Search among crystals that contain zinc for a target density

Which of 8 crystals that contain zinc has a density of 3.146 g/cm³, within 0.200 g/cm³? The density is calculated with PBEsol in VASP, one candidate at a time.

The table gives the mean atomic mass of every candidate, already known before the search.

```
candidate  structure  mean atomic mass (u)
MnZn3         P4/mmm                  62.8
ZnCu       CsCl type                  64.5
Zn5SeS4          R3m                  53.4
MgZnS2         I-42d                  38.5
Sr2ZnTeO6       C2/m                  46.4
CaZnCdSe3       P3m1                  75.8
Mg3ZnS4         Cmmm                  33.3
Zn4Sb2S       P4/mmm                  76.7
```

For crystals that contain zinc, a higher mean atomic mass has mostly gone with a higher density in earlier results. This guides the choice here.

1. Run 1: Zn4Sb2S, with a density of 5.790 g/cm³.
2. The value is too high, so the next pick has a lower mean atomic mass. Zn5SeS4, with 53.4 u, gives 4.467 g/cm³.
3. Since the last result is too high, tried MgZnS2 (a lower mean atomic mass, 38.5 u) and got 3.063 g/cm³.

Match found: this is the crystal that was looked for. Search closed.